# Sifting through crystals that contain oxygen for a given density

Among 15 crystals that contain oxygen, the aim is one with a density of 5.777 g/cm³, give or take 0.100 g/cm³. The density is calculated with PBEsol in VASP for one candidate after another.

Known values of mean atomic mass for all candidates are collected below.

| candidate | structure | mean atomic mass (u) |
|---|---|---|
| InAgSO | R3m | 67.69 |
| SrTiBi2O6 | R32 | 64.94 |
| Ba2Sr2Zr2SnPbO12 | P-4m2 | 57.51 |
| Sn3PbO8 | Immm | 57.61 |
| ZnCuH4S2O10 | P-1 | 19.84 |
| SrNiCO2 | P4/mmm | 38.06 |
| LiTiWO5 | Amm2 | 39.83 |
| SrPb2P2O8 | R-3m | 53.23 |
| CrPO4 | Cmcm | 24.49 |
| Nd2Ti2SeO5 | P4/mmm | 54.32 |
| ZnSiO3 | R3c | 28.29 |
| NaYSn2O6 | P4/mmm | 44.53 |
| ZrAl2PbO6 | Imm2 | 44.84 |
| Ba3Ta2PbO9 | P-3m1 | 75.01 |
| Mg2ZnHgO4 | P4/mmm | 47.32 |

Previous results offer a hint for crystals that contain oxygen: where the mean atomic mass is higher, the density is mostly higher too.

A calculation for Ba2Sr2Zr2SnPbO12 opens the search and yields 6.616 g/cm³. Since the value is above the target, Mg2ZnHgO4 follows, its mean atomic mass of 47.32 u being lower. It returns 7.026 g/cm³. Here Mg2ZnHgO4 goes the wrong way, which shows that mean atomic mass is not the whole story. The search continues. Since the value is above the target, ZnSiO3 follows, its mean atomic mass of 28.29 u being lower. It returns 5.567 g/cm³. Below the target, then. Next in line is LiTiWO5, chosen for its higher mean atomic mass of 39.83 u, and it gives 5.705 g/cm³. This is the crystal the search was looking for, found after four runs.